Searching crystals that contain copper for a given transverse speed of sound

Which of these 16 crystals that contain copper has a transverse speed of sound of 2.067 km/s, within 0.070 km/s? We calculate the transverse speed of sound one candidate at a time with SevenNet-l3i5 in SevenNet. Earlier calculations give the volume per atom of each candidate. The table below lists them.

```
candidate              volume per atom (Å³)
Zr2CoCu (Pm)                         17.062
Mg3Cu2O5 (I4/mmm)                     9.565
MnZn2Cu (P4/mmm)                     13.231
Al3CuPt (P-3m1)                      15.743
Zn2CuO3 (I4/mmm)                      9.890
Al6CuW (P4/mmm)                      14.740
Ti2AlCu (Pmmm)                       15.132
CuAg5Sn2 (Pmm2)                      18.736
CuPtSb (half-Heusler)                19.037
Ga2CuAgTe2S2 (C2)                    24.979
FeCu3 (P4/mmm)                       11.955
AlCoCu (half-Heusler)                14.188
CoCu2 (I4/mmm)                       11.607
MgCoCu2O4 (Cm)                       11.959
CoCu5Sn6 (R-3)                       18.809
Al2CoCu2 (R3m)                       12.872
```

Earlier results for crystals that contain copper show that those with a larger volume per atom mostly have a lower transverse speed of sound. We use this to choose the next candidate.

1. For Zn2CuO3, the first candidate, the transverse speed of sound is 2.717 km/s.
2. Since that is too high, we choose MnZn2Cu, with a larger volume per atom of 13.231 Å³, and obtain 2.034 km/s.

That is close enough to 2.067 km/s. This crystal is the answer, and the search took two runs.